Selecting from crystals of space group P3m1 that contain oxygen by minimum direct gap

Aim of this series: pick out, from 8 crystals of space group P3m1 that contain oxygen, a crystal with a minimum direct gap of 4.389 eV within 0.100 eV, calculating one candidate at a time with PW91 in FLEUR. Geometry: relaxed with PBEsol prior to the calculations recorded here.

The table gives the known mean atomic mass of every candidate.

```
candidate  mean atomic mass (u)
LaYO3                      55.2
MgZnCd2O4                  47.3
LaLuY2O6                   58.8
LuScO3                     53.6
LaY2ScO6                   45.8
MgZnO2                     30.4
MgZn3O4                    35.6
LaLuO3                     72.4
```

For crystals of space group P3m1 that contain oxygen, earlier results showed mean atomic mass and minimum direct gap rising together: where the mean atomic mass was higher, the minimum direct gap was mostly larger as well. The candidates were chosen accordingly. The first crystal calculated was LuScO3, with a result of 3.995 eV. Result too low. Moved to a higher mean atomic mass with LaYO3 (55.2 u): 4.442 eV. Its result lay within the tolerance, so this was the crystal looked for. The search ended after two runs.